**Setting the density of LaLuAl2O6 (P-3m1) by biaxial strain in the (11-20) plane**

This search uses MACE-MPA-0 in MACE to find out at which biaxial strain in the (11-20) plane the density of LaLuAl2O6 (P-3m1) comes to 6.11 g/cm³, within 0.01 g/cm³. For this, the options are 0, +0.75, +1.5 and +2.25 %, with nothing outside that list.

The search opens with a run at 0 %. The result is 6.17 g/cm³. The current value is too high. It is known that stretching a crystal usually lowers its density, so +0.75 % is the sensible next setting. It gives 6.14 g/cm³. Drawing a straight line through the last two results puts the target near +1.50 %. We run the nearest available setting, +1.5 %, and get 6.11 g/cm³. That falls within tolerance, which finishes the search in three runs.